Among 10 crystals of space group I4_1/amd, we look for a lattice thermal conductivity at 300 K of 6.7 W/(m K) within 0.6 W/(m K), computing each candidate with PET-OMat-S in UPET.

The following table gives the known mean atomic mass of each candidate:

| candidate | mean atomic mass (u) |
|---|---|
| HfTiO4 | 48 |
| HfSiO4 | 45 |
| ScVO4 | 27 |
| YVO4 | 34 |
| LaVO4 | 42 |
| TiO2 | 27 |
| Mg2NF | 20 |
| BiVO4 | 54 |
| LiGaO2 | 27 |
| LiAlO2 | 16 |

Among crystals of space group I4_1/amd, a higher mean atomic mass has mostly gone together with a lower lattice thermal conductivity at 300 K in earlier results, and the search makes use of this.

The search opens with LiGaO2. Its lattice thermal conductivity at 300 K is 7.8 W/(m K).

To lower the result, we pick YVO4, whose mean atomic mass is higher at 34 u. The calculation gives 7.0 W/(m K).

This crystal matches the target of 6.7 W/(m K), and the search stops after two runs.